The target was a density of 16.368 g/cm³ for Ta2Ni (I4/mcm), within 0.100 g/cm³, reached by varying the share of Ni replaced by Pt. The calculations used r2SCAN in the unnamed plane-wave code. Runs were possible only at 0, 25, 50, 75 and 100 %.

Run 1 was made at 25 % and gave 15.743 g/cm³. Too low, but one point did not fix the direction. A second run at 50 % gave 16.359 g/cm³. As this lay within the tolerance, the search stopped here, having used two runs.